We look for the biaxial strain in the (001) plane at which GeO2 (P4_2/mnm) has a minimum direct gap of 3.46 eV. A deviation of up to 0.02 eV is accepted. The calculations use HSE06@PBE in GPAW. The crystal structures had been relaxed beforehand with a different method, PBEsol. Calculations are available only at -1.6, -0.8, 0, +0.8 and +1.6 %.

The search starts at 0 %. The result is 3.40 eV. The result is below the target. A single run gives no direction. So a second run follows at +1.6 %, and it gives 3.25 eV. The last two runs define a straight line. That line meets the target at about −0.64 %. The next run is at the nearest available setting, −0.8 %, and gives 3.49 eV. Settings −0.8 % and 0 % sit next to each other in the range. Their results bracket the target of 3.46 eV. Yet both are outside the tolerance. We report −0.8 % as the closest, with 3.49 eV. A linear estimate between them gives about −0.53 %.

The table below lists all runs described above, in the order in which they were made.

| strain (%) | minimum direct gap (eV) |
|---|---|
| 0 | 3.40 |
| 1.6 | 3.25 |
| −0.8 | 3.49 |